Biaxial strain in the (0001) plane needed to reach a target strain normal to the plane in ZrSnO3 (R3m)

We look for the biaxial strain in the (0001) plane at which the strain normal to the plane of ZrSnO3 (R3m) equals 0.46 %, allowing a tolerance of 0.10 %. The answer comes from calculations with PBE+D3(BJ)-ATM in the unnamed code. Keep in mind that runs exist only for -1, -0.5, +0.5 and +1 %, so the answer must be one of these settings.

Run one is made at +0.5 %. It gives -0.51 %. The value so far is too low. Since a crystal that is stretched in a plane usually gets thinner across it, the next setting to try is -0.5 %, which gives 0.51 %. Since this lies within the tolerance, the search is finished. An interpolation between the runs puts the exact value of 0.46 % at about -0.451 %.